VASP calculations with PBEsol guide the search. The target is a density of 9.32 g/cm³ for Co3IrSi3Ge (R3), within 0.01 g/cm³. We vary the strain along [11-20] under uniaxial stress. Our data set gives results at 0, +1, +2 and +3 % only.

We begin with 0 %. This gives 9.39 g/cm³. Here stretching a crystal usually lowers its density. Our result is too high, so +1 % is the sensible next step. It yields 9.36 g/cm³. Fit a straight line to the last two points. It predicts the target at about +2.3 %. At +2 %, the nearest setting, we obtain 9.32 g/cm³. This meets the target of 9.32 g/cm³. The search ends.